**Screening crystals of space group Pm for a chosen density of states near the Fermi level**

Task: among 9 crystals of space group Pm, find one whose density of states near the Fermi level is 0.497 states/eV per atom, within 0.010 states/eV per atom. Candidates are computed one after another. We use rev-vdW-DF2 in VASP. A separate relaxation with PBE gave the crystal structures. The following table shows the mean atomic mass for each candidate. These values are known in advance.

| candidate | mean atomic mass (u) |
|---|---|
| Ni3PdSi2Ge2 | 60.5 |
| NiPdIr2Si4 | 82.7 |
| Co3PdSi3Ge | 55.0 |
| Ti3PdSi2Ge2 | 56.4 |
| PdPt3Si3Ge | 106.1 |
| PdPt3Si2Ge2 | 111.6 |
| Ni3PdSi3Ge | 54.9 |
| TiNiMo2Si4 | 51.4 |
| Co3PdSi2Ge2 | 60.6 |

Among crystals of space group Pm, a higher mean atomic mass mostly goes with a lower density of states near the Fermi level. Earlier results show this. We use it to pick the next candidate.

The first candidate is PdPt3Si3Ge. Its density of states near the Fermi level comes out as 0.260 states/eV per atom.

Too low. The next candidate needs a lower mean atomic mass. We take Co3PdSi2Ge2, at 60.6 u. The result is 0.405 states/eV per atom.

The value falls short of the target. We pick a lower mean atomic mass. TiNiMo2Si4 has 51.4 u and yields 0.500 states/eV per atom.

This matches the target of 0.497 states/eV per atom. The crystal sought is found after three runs.